### Finding the biaxial strain in the (001) plane that gives GaP (zinc blende) the wanted volume per atom

We want the biaxial strain in the (001) plane at which GaP (zinc blende) has a volume per atom of 19.834 Å³, within 0.050 Å³. The calculations for this are done with PBEsol in VASP. Only the settings -2.4, -1.2, 0, +1.2 and +2.4 % can be used for the runs, so we have to pick from this list.

For a start, we try 0 %, which gives 20.071 Å³. So far the value is too high. Here some physics helps: stretching a crystal usually gives it more volume. Following that, we try −1.2 % and get 19.800 Å³. Good, that lies within the tolerance of the target value. The search ends here.